For GeSnTe2 (single layer), which biaxial strain in its plane gives a minimum direct gap of 0.862 eV? Within 0.010 eV is close enough. Calculations with LDA in VASP will tell. Only a fixed set of settings is allowed: 0, +1, +2 and +4 %.

We start at 0 %. The result is 0.704 eV. Starting at an extreme setting gave a value that was too low. Only one direction is now open. The next run uses +1 % and returns 0.771 eV. A linear estimate from the last two points puts the target near +2.4 %. We run at +2 %, the closest setting on offer, and get 0.866 eV. The result falls within the tolerance. No further runs are needed.